Effective hole mass among crystals of three elements

The task is to find, among 15 crystals of three elements, one with an effective hole mass of 1.7 mₑ, within 0.1 mₑ. Candidates are calculated one by one with PBE in CP2K 2026.2. Before these calculations, the structures had been relaxed with PBEsol. Earlier calculations give the band gap for each candidate. The values are listed below.

```
candidate       band gap (eV)
HfSi4C5 (R3m)             1.1
VAlC2 (R3m)               0.8
Cd5SeS4 (R3m)             0.8
Mg5ZnO6 (C2/m)            3.6
HfC5N8 (I-4)              1.1
YGaN2 (P-3m1)             0.3
Li2SeO4 (Cmcm)            3.5
CaHfO2 (R3m)              0.4
AgPS2 (R-3)               1.5
ScGa3O6 (R3)              3.3
Zr3HfO8 (Pm)              4.3
CdPb3S4 (R-3m)            0.5
Li2SO4 (Cmcm)             6.3
AlHO2 (Pnma)              6.0
InAlSb2 (Cm)              0.5
```

The choice is guided by earlier results. For crystals of three elements, a larger band gap mostly means a larger effective hole mass.

InAlSb2 is calculated first and gives 0.1 mₑ. The value falls short. A larger band gap should help, so Mg5ZnO6 (3.6 eV) is next. It gives 1.7 mₑ. Its result lies within the tolerance of the target value, 1.7 mₑ. This crystal is the one sought.